### Finding the biaxial strain in the (0001) plane that gives MoSeS (P-6m2) the wanted band gap

The aim is to locate the biaxial strain in the (0001) plane for which MoSeS (P-6m2) has a band gap of 0.81 eV, accurate to 0.01 eV, and VASP 6.6.1 calculations at the PBE+D3(BJ) level serve this purpose. Because runs can be performed only at -2, -1, 0, +1 and +2 %, the discussion that follows is confined to these settings.

The opening run is made at 0 % and returns 0.68 eV.

The result falls short of the target, but one run alone does not reveal which way to move, so a further calculation at -1 % follows and gives 0.78 eV.

The last step did not go far enough, so the search advances to -2 %, obtaining 0.81 eV.

This value is within the tolerance of the target, so no further runs were needed, and the search was complete after three runs.